Which of the crystals that contain tellurium has the volume per atom we are after?

Which of 10 crystals that contain tellurium has a volume per atom of 34.0 Å³, within 0.4 Å³? We calculate the volume per atom with PET-MAD-S 1.6 in UPET, one candidate at a time. The table below lists the mean atomic mass of each candidate, which is already known.

\begin{tabular}{lr}
\hline
candidate & mean atomic mass (u) \\
\hline
ScZn2Te3F (P-6m2) & 83 \\
Cd3Pb3Te4Se2 (P3m1) & 136 \\
AgInTe2 (P-4m2) & 119 \\
Li2Zn3Te4 (P-43m) & 80 \\
MoTeS6 (P4/mmm) & 52 \\
Sn4PbTe3S2 (I4mm) & 113 \\
MgPdTe4 (P2\_1/c) & 107 \\
Cd5Pb3Te8 (Cm) & 138 \\
Cu2HgGeTe4 (I-42m) & 114 \\
Cd2TeS (P3m1) & 96 \\
\hline
\end{tabular}

Earlier results tell us something useful here: among crystals that contain tellurium, the volume per atom is mostly larger when the mean atomic mass is higher. The choice of candidates follows this trend.

1. Our first run is for Cu2HgGeTe4, which gives 28.8 Å³.
2. The value is too low, so we choose Cd5Pb3Te8, which has a higher mean atomic mass of 138 u. The calculation gives 36.0 Å³.
3. The last two results, joined by a straight line, point to a mean atomic mass of about 131 u. Among those left, Cd3Pb3Te4Se2 is closest at 136 u. It gives 38.4 Å³.
4. Cd3Pb3Te4Se2 does not follow the rule of thumb and moves us away from the target. The mean atomic mass is only a rough guide, so we carry on. Since we are above the target, we move to a lower mean atomic mass and try AgInTe2, with a mean atomic mass of 119 u. This gives 34.0 Å³.

That meets the target of 34.0 Å³ within the tolerance, so this is the crystal we wanted.